At which biaxial strain in the (11-20) plane does the band gap of In2O3 (R-3c) come to 0.955 eV, within 0.009 eV? Calculations with PBEsol in VASP answer this. Only the settings -1, 0, +1 and +2 % can be used for the calculations.

We start at 0 %, which gives 1.086 eV. That is above the target, but one point does not tell which way to go. A run at +1 % gives 1.024 eV. A straight line through the last two runs reaches the target at about +2.1 %. The nearest available setting is +2 %, which gives 0.955 eV. That is within the accepted range of the target, so the search finishes here.